Calculations with PBE in CP2K are used to identify which of 9 crystals that contain tungsten reaches a density of states near the Fermi level of 0.441 states/eV per atom, within 0.009 states/eV per atom, by taking the candidates one at a time. Before these calculations, the crystal structures had been relaxed with a different method, namely PBEsol. We already have the mean atomic mass for all candidates, and it is listed below.

| candidate | structure | mean atomic mass (u) |
|---|---|---|
| RuWO4 | Cmmm | 58.2 |
| W2Mo3 | R-3m | 131.1 |
| HfAlWC | R3m | 100.3 |
| ReWS6 | P4/m | 70.3 |
| NbW2Si6 | Fmmm | 69.9 |
| TaW4C5 | P-6m2 | 97.6 |
| Ta3W2C5 | C2/m | 97.1 |
| Ta4WC5 | R-3m | 96.8 |
| GaIn2W2C | Amm2 | 113.2 |

Among crystals that contain tungsten, a higher mean atomic mass has mostly gone together with a higher density of states near the Fermi level in earlier results, and the search uses this to decide which candidate to try.

The search begins with NbW2Si6, which yields 0.268 states/eV per atom. Since the value lies below the target, we turn to a crystal with a higher mean atomic mass, namely Ta4WC5 with 96.8 u, and obtain 0.334 states/eV per atom. Being below the target, the result points toward a higher mean atomic mass, so we calculate GaIn2W2C (113.2 u) and find 0.501 states/eV per atom. If the last two results are joined by a straight line, the target falls at a mean atomic mass of about 107.3 u. The nearest candidate still available is HfAlWC, at 100.3 u, with a result of 0.448 states/eV per atom. This crystal is therefore the one the search was looking for.